The question addressed here is at which biaxial strain in the (11-20) plane the volume per atom of Fe3RuC4 (R3) reaches 8.37 Å³, within 0.01 Å³, and calculations with UPET at the PET-OMAD-S level are used to answer it. Calculations are available only at -2.25, -1.5, -0.75 and 0 %, so the answer has to be drawn from these settings.

A calculation at −0.75 % provides the starting value of 8.45 Å³. The result so far was too high, and since stretching a crystal usually gives it more volume, the next run used −2.25 %, which gave 8.28 Å³.

A straight line through the last two runs reaches the target at about −1.46 %, and the nearest available setting, −1.5 %, gives 8.37 Å³. This lies within the tolerance, and the search ended there.